Finding the pressure that gives CsI (CsCl type) a target minimum direct gap

The question here is at which pressure the minimum direct gap of CsI (CsCl type) reaches 4.41 eV, within 0.02 eV. We answer it with r2SCAN calculations in GPAW. The set of settings that can be run is fixed to 0, 1.5, 3 and 4.5 GPa.

We start at 0 GPa and get 4.60 eV. With the first run at the end of the range already too high, every remaining candidate lies on one side. The workflow picks 1.5 GPa and obtains 4.58 eV. We are getting closer but are not there yet, so we continue to 3 GPa and obtain 4.42 eV. This is within the tolerance of the target, so the search stops here.